Among 10 crystals that contain scandium, you look for a Debye temperature of 440.79 K, with a tolerance of 20.00 K. The calculations run one by one in VASP with PBEsol. The following table shows, for each candidate, the volume per atom that earlier calculations report.

```
candidate  structure  volume per atom (Å³)
ScInW2O8       P-3m1                 17.81
YSc2InN4      I4/mmm                 12.40
LuScInN3        Imm2                 12.26
Y2ScGaN4        C2/m                 12.53
YScAl2O6       P-3m1                 11.00
Sc3Ga2N5        C2/m                 10.54
ScAl2InN4     P4/mmm                 10.34
YSc2AlN4      P4/mmm                 11.51
Sc4Ag3Rh       Im-3m                 18.47
YScGaN3         P3m1                 11.60
```

Past results for crystals that contain scandium guide the search. In these crystals a larger volume per atom mostly means a lower Debye temperature.

First you compute ScAl2InN4 and get 801.69 K.

To bring the value down, you take ScInW2O8, with a larger volume per atom (17.81 Å³), and obtain 238.12 K.

The value is too low. Next is Y2ScGaN4, whose volume per atom of 12.53 Å³ is smaller, and the result is 567.25 K.

After three runs, the search stops. The results and the search rule put the volume per atom of the wanted crystal between 12.53 Å³ and 17.81 Å³. No untried candidate falls in this window, so the search returns no crystal. Of all results, Y2ScGaN4 comes closest, with 567.25 K.